**RuC3Br2O3 (C2/m): pressure required for a target lattice parameter a**

The question is at which pressure the lattice parameter a of RuC3Br2O3 (C2/m) reaches 9.65 Å, within 0.05 Å. Calculations with r2SCAN+D3(BJ) in the unnamed plane-wave code answer it. No settings other than 0, 2, 4 and 8 GPa were accessible to the calculations.

The search starts at 0 GPa, which gives 10.58 Å. Since pressure usually shortens the lattice parameters and the present value is too high, 2 GPa is the natural next setting. It yields 10.15 Å. A straight line through the last two runs reaches the target at about 4.3 GPa. The nearest available setting, 4 GPa, gives 9.92 Å. By a linear estimate from the last two runs, the target lies at about 6.3 GPa. The nearest setting, 8 GPa, yields 9.62 Å. With this value inside the tolerance, no further runs are needed.